For Si2GeSn (P3m1), the aim is to find the pressure at which the density comes to 4.15 g/cm³, within 0.01 g/cm³, using MACE-MPA-0 calculations in MACE 0.3.16. Only the settings 0, 1, 2 and 4 GPa were available for the runs.

With 1 GPa as the first setting, the result is 4.21 g/cm³.

It is known that pressure raises the density. With the present value too high, the next run therefore uses 0 GPa, which yields 4.15 g/cm³. Since this result is close enough to the target of 4.15 g/cm³, the search ends.